The mean nearest-neighbour distance of crystals that contain copper and the selection of a candidate

The search covered 10 crystals that contain copper, and the aim was a mean nearest-neighbour distance of 1.870 Å, within 0.020 Å. The mean nearest-neighbour distance was obtained for each candidate in turn with SevenNet-0 in SevenNet 0.13.0. Already known for all candidates was the mean atomic mass, as shown in the following table.

<table>
<tr><th>candidate</th><th>mean atomic mass (u)</th></tr>
<tr><td>Cu3AuSn4 (P2/m)</td><td>108</td></tr>
<tr><td>AlIn3Ni2Cu2 (I4mm)</td><td>77</td></tr>
<tr><td>Al2CuAg (R3m)</td><td>56</td></tr>
<tr><td>Fe2Co3Cu2Pt7 (P4mm)</td><td>127</td></tr>
<tr><td>BaY2CuO5 (Immm)</td><td>51</td></tr>
<tr><td>Rb2CuAuO4 (Amm2)</td><td>62</td></tr>
<tr><td>CoCu (R-3m)</td><td>61</td></tr>
<tr><td>Cu2O (P4_32_12)</td><td>48</td></tr>
<tr><td>CaYCuAgO5 (P4mm)</td><td>42</td></tr>
<tr><td>CaAlCuSb2 (P3m1)</td><td>75</td></tr>
</table>

Earlier results for crystals that contain copper had shown that those with a higher mean atomic mass mostly had a larger mean nearest-neighbour distance, and this guided the choice.

The first candidate was CaAlCuSb2, whose mean nearest-neighbour distance came out at 2.731 Å.

The result exceeded the target, and a candidate with a lower mean atomic mass was chosen, Cu2O at 48 u. This gave 1.880 Å.

It was thus the crystal that had been looked for, with a result matching the target of 1.870 Å.